### Finding the biaxial strain in the (0001) plane that gives Zn3CdTe4 (P3m1) a desired in-plane stress

Suppose we need the in-plane stress of Zn3CdTe4 (P3m1) to be -2.15 GPa, within 0.20 GPa. Calculations with bond-order in LAMMPS tell us which biaxial strain in the (0001) plane achieves this. Calculations are available only at the following settings: -2.4, -1.2, +1.2 and +2.4 %.

Starting at +1.2 %, the result is 0.89 GPa. With the result too high, we can rely on a simple physical fact: more stretching needs more tensile stress. The setting that this suggests next is -2.4 %, and it gives -2.22 GPa. This is close enough to -2.15 GPa to end the search, which took two runs in total. Exactly -2.15 GPa would correspond, by interpolation between the runs, to about -2.32 %.